Goal: pick, from 12 crystals that contain oxygen, a crystal with a maximum zone-centre phonon frequency without LO shift of 570 cm⁻¹ within 20 cm⁻¹. The maximum zone-centre phonon frequency without LO shift comes from r2SCAN+D3(BJ) runs in the unnamed plane-wave code, one candidate at a time. The following table gives the volume per atom of the candidates, taken from earlier calculations.

| candidate | volume per atom (Å³) |
|---|---|
| GeO2 (Pbcn) | 9.06 |
| KNbO3 (R3m) | 12.86 |
| SrBiAsO6 (P312) | 14.06 |
| Si3GeO8 (C2/m) | 8.09 |
| BaTiO3 (P4mm) | 12.80 |
| HgO (C2/c) | 16.29 |
| ScTaO4 (P-4m2) | 10.41 |
| TaO2 (CdI2 type) | 12.46 |
| BaBiAsO6 (P312) | 15.34 |
| TaBO4 (I4_1/amd) | 8.79 |
| LuYAl2O6 (Imm2) | 9.92 |
| H10C15O2 (P-1) | 9.22 |

Within crystals that contain oxygen, a larger volume per atom mostly means a lower maximum zone-centre phonon frequency without LO shift, as earlier results show. This trend steers the selection.

Starting with BaBiAsO6, we obtain 663 cm⁻¹. To bring the value down, we pick a crystal with a larger volume per atom, HgO at 16.29 Å³. It gives 582 cm⁻¹. The result lies within the tolerance, so this is the crystal we look for, found after two runs.